Task: pick out, from 14 crystals that contain indium, one with a band gap of 1.58 eV (within 0.10 eV). The band gap comes from RPBE runs in Quantum ESPRESSO 7.5, one crystal per run. Structural relaxation was done first, with PBE, not with the method used for the values here.

For each candidate we already have the mean atomic mass:

| candidate | structure | mean atomic mass (u) |
|---|---|---|
| In2O3 | R-3c | 55.5 |
| ScAl3In2N6 | P3m1 | 36.6 |
| Sc3InN4 | Cmmm | 38.2 |
| ScInO3 | R32 | 41.6 |
| LaInAg2 | Heusler | 117.4 |
| InAs | zinc blende | 94.9 |
| YScIn2N4 | C2 | 52.4 |
| Y2AlGa2InN6 | P1 | 45.3 |
| AlIn2P3 | I-4m2 | 58.3 |
| ScGa2InN4 | Pm | 44.4 |
| ZnIn2Ag | Heusler | 100.7 |
| AlIn2N3 | I-4m2 | 49.8 |
| YInN2 | P4/nmm | 57.9 |
| AlInO3 | R3c | 38.0 |

Earlier work on crystals that contain indium helps here. In those crystals, the band gap mostly falls as the mean atomic mass rises. So we pick candidates accordingly. The first candidate is LaInAg2. Its band gap comes out at 0.00 eV. The result is below the target. We move to AlIn2P3, with a lower mean atomic mass of 58.3 u. Its result is 1.24 eV. Drawing a straight line through the last two results suggests a mean atomic mass of about 42.1 u. Next is ScInO3, which comes nearest with 41.6 u. It returns 2.90 eV. The last two results, joined by a straight line, point to a mean atomic mass of roughly 54.9 u. Next: In2O3 (55.5 u), result 1.09 eV. A straight line through the last two results puts the target at a mean atomic mass of about 51.7 u. Of the candidates left, YScIn2N4 comes nearest, at 52.4 u, and it gave 0.87 eV. Against the rule of thumb, YScIn2N4 takes us further from the target. The mean atomic mass is clearly not the only factor. We keep going. A lower mean atomic mass should bring the value up. So we try ScGa2InN4, at 44.4 u. The result is 1.58 eV. ScGa2InN4 gives 1.58 eV, which meets the target of 1.58 eV. That took six runs.